Longitudinal speed of sound among crystals of three elements

Out of 11 crystals of three elements, we want the one with a longitudinal speed of sound of 3.19 km/s, within 0.09 km/s. Calculations use PET-OMAD-S in UPET 0.3.1 and treat one candidate at a time.

Earlier calculations give the mean nearest-neighbour distance of each candidate, as listed in the table below.

| candidate | structure | mean nearest-neighbour distance (Å) |
|---|---|---|
| Cu2AgAu | P4/mmm | 2.671 |
| KLuS2 | R-3m | 2.804 |
| Si5Ge4Sn3 | P3m1 | 2.457 |
| Pb2SeS | Imma | 2.982 |
| Sc3Au2Pt | P-3m1 | 2.835 |
| WMoSi4 | Cmmm | 2.591 |
| HfNiSi | half-Heusler | 2.481 |
| InCu2Au | P-3m1 | 2.671 |
| Zn3SnTe4 | P4/mmm | 2.826 |
| Cu2Au3Sn | P1 | 2.632 |
| In7Au4Sn | P-43m | 2.835 |

In earlier work on crystals of three elements, crystals with a larger mean nearest-neighbour distance mostly had a lower longitudinal speed of sound. We rely on this trend, within crystals of three elements, to pick the next candidate.

We start with Zn3SnTe4 and obtain 3.46 km/s. The value exceeds the target, so Sc3Au2Pt, with a larger mean nearest-neighbour distance of 2.835 Å, comes next and gives 4.01 km/s. The result for Sc3Au2Pt moved away from the target, against the rule of thumb. So the mean nearest-neighbour distance is not all that counts, and we continue the search. Since the value is too high, the next candidate should have a larger mean nearest-neighbour distance. We take Pb2SeS (2.982 Å) and find 3.19 km/s. The search ends here, since this is the crystal we wanted.